The aim here is to find the thickness of a film with (110) faces at which the ionisation energy of LiBO2 (I-42d) reaches 7.83 eV, within 0.02 eV. This is done with calculations using HSE06@PBE in GPAW. Before these calculations, the crystal structures were relaxed with PBE, which is another method. No settings other than 4.5, 6, 7.4 and 8.9 Å can be used in the calculations.

The value at 7.4 Å, the first setting tried, is 7.88 eV. Because the result is too high and the direction is not yet known, a second run is made at 6 Å. This gives 7.83 eV. This is within the tolerance of the target, so the search ends here.